# Locating the target minimum direct gap in a screen of crystals of space group R-3m that contain selenium

Goal: find which of 9 crystals of space group R-3m that contain selenium has a minimum direct gap of 2.011 eV, within 0.080 eV. Candidates are calculated one at a time with r2SCAN+rVV10 in VASP. Relaxation of the structures was done earlier, with PBE+D3(BJ).

Each candidate's mean atomic mass is known beforehand:

| candidate | mean atomic mass (u) |
|---|---|
| Sb2TeSe2 | 105.8 |
| La2Se3 | 102.9 |
| Bi2Se3 | 131.0 |
| Bi2TeSe2 | 140.7 |
| Bi2Se2S | 121.6 |
| Bi2Te2Se | 150.4 |
| Sb2Te2Se | 115.5 |
| Y2Se3 | 82.9 |
| Sc2Se3 | 65.4 |

Among crystals of space group R-3m that contain selenium, a higher mean atomic mass has mostly gone with a smaller minimum direct gap in earlier results, and the choice follows this.

We start with Sb2TeSe2. Its minimum direct gap comes out as 0.300 eV.

The value falls short, so we choose a lower mean atomic mass. Sc2Se3, with 65.4 u, gives 2.064 eV.

This crystal fits the target within tolerance, so the search stops here.